The task is to find which of 14 crystals that contain niobium reaches a formation energy of -0.458 eV/atom ±0.100 eV/atom. Candidates are run one by one with r2SCAN in VASP.

Previous calculations provide the mean nearest-neighbour distance for each candidate, listed below.

| candidate | mean nearest-neighbour distance (Å) |
|---|---|
| TaNbN (P31m) | 2.152 |
| ZrHfTi2NbN5 (Imm2) | 2.178 |
| ScNbPb2O6 (Amm2) | 2.033 |
| Nb5N6 (P6_3/mcm) | 2.149 |
| TaNb5Sb6 (Cm) | 2.794 |
| Zr2NbCN2 (I4mm) | 2.243 |
| NbW3 (Ama2) | 2.621 |
| Nb3WMo3 (R3m) | 2.708 |
| LiNbS3 (R3c) | 2.347 |
| NbSi2 (Cmcm) | 2.515 |
| Hf2Ti5NbSi8 (Pmm2) | 2.595 |
| Nb3AsP2 (Cm) | 2.547 |
| Sr2NbInO6 (P4/mmm) | 2.150 |
| Na2TaNbS6 (R3) | 2.389 |

For crystals that contain niobium, previous calculations show mean nearest-neighbour distance and formation energy mostly rising together: a larger mean nearest-neighbour distance, a higher formation energy. The choice follows from that.

The first candidate is ScNbPb2O6, with a formation energy of -2.561 eV/atom.

Fell short. Next, Hf2Ti5NbSi8, whose mean nearest-neighbour distance is larger at 2.595 Å, gives -0.479 eV/atom.

So this one matches -0.458 eV/atom, and the search ends here.